Among 8 crystals of two elements, the aim is to find one with a minimum direct gap of 1.572 eV, within 0.100 eV, by calculating the minimum direct gap with RPBE in the unnamed code for one candidate after another.

Listed below is the volume per atom of each candidate, taken from earlier calculations.

```
candidate           volume per atom (Å³)
AlAs (zinc blende)                24.034
ZrO2 (P4_2/mnm)                   13.331
ZrO2 (Pca2_1)                     11.897
AlAs (wurtzite)                   24.032
MnTe (NiAs type)                  24.757
ZrO2 (I4_1/amd)                   14.846
BAs (zinc blende)                 14.184
LaAs (P6_3/mmc)                   37.163
```

For crystals of two elements, earlier results indicate that the minimum direct gap is mostly smaller where the volume per atom is larger. The search uses this as a guide.

To begin with, ZrO2 (Pca2_1) is calculated and yields 4.050 eV.

That is too high, so a crystal with a larger volume per atom comes next: AlAs (zinc blende), whose volume per atom is 24.034 Å³. It gives 1.734 eV.

On a straight line through the two latest results, the target lies near a volume per atom of 24.883 Å³. Among the remaining candidates, MnTe (24.757 Å³) is closest and yields 0.579 eV.

Taken together, the results so far and the rule guiding the search place the sought crystal at a volume per atom between 24.034 Å³ and 24.757 Å³. None of the candidates not yet computed falls in that range, so the search closes after three runs without a match. The nearest value came from AlAs (zinc blende), at 1.734 eV.